For AlBP2 (P3m1), which biaxial strain in the (0001) plane gives an in-plane stress of 4.515 GPa within 0.500 GPa? Calculations with r2SCAN in VASP 6.6.1 decide. Runs can be made only at -2, -1, +1 and +2 %.

Run 1 (+1 %): 2.366 GPa.

The value is too low. Given that more stretching needs more tensile stress, the appropriate next setting is +2 %. The run with +2 % gives 4.559 GPa.

This is within the tolerance, and the search ends.

Interpolation between the runs places exactly 4.515 GPa at about +1.98 %.